Searching single layers for a target electron affinity

Calculations with LDA in VASP 6.6.1, made for one candidate at a time, are to find which of 8 single layers has an electron affinity of 4.579 eV, within 0.050 eV. The structures entering these calculations are those obtained earlier by relaxation with PBEsol. Previous calculations provide the band gap for all candidates.

| candidate | band gap (eV) |
|---|---|
| BiCl3 | 3.3 |
| AsCl3 | 2.9 |
| ZrPtS4 | 0.7 |
| SbCl3 | 2.7 |
| CdBiSbTe4 | 0.6 |
| Ge3Sn3Se8S4 | 0.3 |
| MoTeSe | 1.4 |
| HfSnS4 | 0.2 |

Among single layers, a larger band gap has mostly gone together with a smaller electron affinity in earlier results, and the choice of candidates follows this trend.

1. The first candidate is AsCl3, whose electron affinity comes out as 4.507 eV.
2. The result is too low. The next candidate therefore has a smaller band gap: SbCl3, at 2.7 eV, which gives 4.574 eV.

This crystal is therefore the one sought, and the search ends.